## Screening point defects in crystals that contain oxygen by their change in volume per atom

The task is to find, among 10 point defects in crystals that contain oxygen, a crystal whose change in volume per atom is 29.76 %, allowing a deviation of 0.80 %. We calculate the candidates one after another with r2SCAN+D3(BJ) in GPAW 26.7.0. The table below lists the distance to the site's neighbours of each candidate, as known from earlier calculations.

| candidate | crystal structure | defect | mean distance to neighbours (Å) |
|---|---|---|---|
| AgIO4 | I-42m | S-doped, cell of 24 atoms | 1.4929 |
| Ba2PbO4 | I4/mmm | 25% Cl | 2.6029 |
| SiO2 | I4/mcm | Sb-doped, cell of 24 atoms | 2.0094 |
| ZnSn7O8 | Pmm2 | 12.5% N | 2.1841 |
| PbO | P4/nmm | 25% Ag | 2.1270 |
| GaInO3 | R3c | 25% Pb | 2.3302 |
| BiIO | P4/nmm | Sn-doped, cell of 24 atoms | 2.1925 |
| ZrO2 | CdI2 type | 16.7% N | 2.1883 |
| MgO | rock salt | 25% F | 2.1779 |
| GeO2 | rutile | 25% F | 2.2325 |

Among point defects in crystals that contain oxygen, a larger distance to the site's neighbours has mostly gone together with a larger change in volume per atom in earlier results. This helps us decide which candidate to try next.

Our starting candidate is Sn-doped BiIO, whose change in volume per atom is found to be -1.03 %.

Because this is too low, the next run is for Ba2PbO4 with 25% Cl, a crystal with a larger distance to the site's neighbours (2.6029 Å). It yields 29.21 %.

Since the value lies within the tolerance, this is the crystal we set out to find. In total the search required two runs.